We want to find the share of Rb replaced by Cs at which Rb3TaO8 (I-42m) has a mean nearest-neighbour distance of 1.863 Å, to within 0.002 Å. The calculations use LDA in the unnamed code. Only the settings 0, 33.3, 66.7 and 100 % can actually be computed here.

A first run at 66.7 % comes out at 1.848 Å. That is too low, and one run cannot tell us which way to go, so we try 0 % next. It gives 1.827 Å. That step went the wrong way, so we try 100 %, on the other side. It gives 1.863 Å. That meets the target, so we stop after three runs.